The task is to identify which of 11 films with (11-20) faces has a surface energy within 0.10 J/m² of 2.45 J/m², calculating the surface energy with PET-MAD-S 1.6 in UPET 0.3.1 for one candidate at a time. Earlier calculations give the mean nearest-neighbour distance of each candidate, listed below.

| candidate | crystal structure | film | mean nearest-neighbour distance (Å) |
|---|---|---|---|
| Al3GaAs3P(11-20) | R3m | 8.0 Å | 2.40 |
| InPb(11-20) | R-3m | 10.5 Å | 3.22 |
| CaSb2O6(11-20) | P-31m | 10.5 Å | 2.00 |
| TiSi3C4(11-20) | P3m1 | 7.8 Å | 1.85 |
| TiNbCN(11-20) | R3m | 9.2 Å | 2.08 |
| TaVN2(11-20) | P-6m2 | 7.2 Å | 2.03 |
| CuAuSnBi(11-20) | P3m1 | 4.4 Å | 2.59 |
| B3SbAsP(11-20) | P3m1 | 6.8 Å | 2.01 |
| SnPb2Se2S(11-20) | P3m1 | 4.3 Å | 2.72 |
| TiCu(11-20) | WC type | 5.4 Å | 2.52 |
| Pb3Te2Se(11-20) | P-3m1 | 9.1 Å | 2.96 |

Earlier results show a trend for films with (11-20) faces. Those whose mean nearest-neighbour distance is larger mostly have a lower surface energy, and this guides the selection.

First, CuAuSnBi(11-20) is calculated. Its surface energy is 0.57 J/m². Below target, so the search moves to TiSi3C4(11-20), with a smaller mean nearest-neighbour distance (1.85 Å), and obtains 2.46 J/m². With this result the crystal in question is found, after two runs.